This search asks at which pressure the lattice parameter a of Rh (fcc) reaches 3.748 Å, within 0.004 Å. r2SCAN calculations in VASP 6.6.1 answer it. The data set contains runs at 0, 5, 10, 15 and 20 GPa only.

A first run at 0 GPa returns 3.805 Å. So far the result is too high. Because pressure usually shortens the lattice parameters, the next run uses 5 GPa and obtains 3.784 Å. A straight line through the two latest runs hits the target at roughly 13.6 GPa. At 15 GPa, the nearest available setting, the result is 3.746 Å. The search stops at 15 GPa, where the value of 3.746 Å meets the target of 3.748 Å.

All runs mentioned above appear in the table below, from first to last.

| pressure (GPa) | a (Å) |
|---|---|
| 0 | 3.805 |
| 5 | 3.784 |
| 15 | 3.746 |